Calculations with PBEsol, performed in VASP, are used to find the share of La replaced by Sc at which LaS (rock salt) has a volume per atom of 19.61 Å³, allowing a deviation of 0.40 Å³. Calculations are available only at the settings 0, 33.3, 66.7 and 100 %.

A first calculation at 33.3 % gives a value of 22.03 Å³. This is too high. A single run does not show which way the setting should move, so a second run is made at 0 %. It gives 24.43 Å³.

From the last two runs, a linear estimate puts the target at roughly 67 %. At 66.7 %, the nearest setting available, the result is 19.63 Å³. That result is within the tolerance, and the search is complete after three runs.